At which biaxial strain in the (100) plane does the volume per atom of FeAs4 (C2/c) reach 19.089 Å³, within 0.060 Å³? Calculations with PBEsol in GPAW 26.7.0 answer this. The available settings are limited to 0, +1.5, +3 and +4.5 %.

Starting at 0 % gives a value of 17.867 Å³.

So far the value was too low. The next setting, +3 %, lies on the side indicated by the fact that stretching a crystal usually gives it more volume. Its result was 18.653 Å³.

A straight line through the last two runs reaches the target at about +4.7 %. The nearest available setting, +4.5 %, gives 19.052 Å³.

This is within the tolerance. The search ends after three runs.